**Searching crystals of three elements for a target minimum direct gap**

Search over 10 crystals of three elements. Target minimum direct gap: 2.856 eV within 0.100 eV. Each candidate is a separate r2SCAN calculation in VASP. The crystal structures were relaxed beforehand with PBE+D3(BJ).

Candidates and their known mean atomic mass:

```
candidate	structure	mean atomic mass (u)
Al2SeS	R3m	41
SnPb3O4	Pm	101
ZrGeTe4	Cmc2_1	112
InSb3Se6	R3m	95
TaPF8	Cmmm	36
ZrSeS	P2_1/m	67
Mo4SeS7	P3m1	57
BiSbTe3	C2/m	143
WSeS	P6_3mc	98
CdPbO2	P2_1/m	88
```

Known trend for crystals of three elements: as mean atomic mass rises, minimum direct gap mostly falls. The choice of candidates follows this.

Starting candidate: Mo4SeS7, with 1.363 eV.

Too low. So the next pick has a lower mean atomic mass. TaPF8, with 36 u, gives 2.806 eV.

This is the crystal the search was for. The search ends.